The question addressed here is which pressure gives AuCl3 (P2_1/c) a band gap of 1.196 eV, to within 0.010 eV. Runs are carried out with r2SCAN+D3(BJ) in GPAW. Only the settings 0, 2, 4 and 8 GPa are available for these runs.

Starting at 0 GPa yields 1.401 eV.

Next is 2 GPa, which gives 1.349 eV. It was chosen because the first run, at an extreme of the range, gave a value above the target, so only one side of the range was left to search.

The last two points, joined by a straight line, meet the target at around 7.9 GPa. Taking the nearest available setting, 8 GPa, the result is 1.198 eV.

This falls within tolerance, so the search is complete after three runs.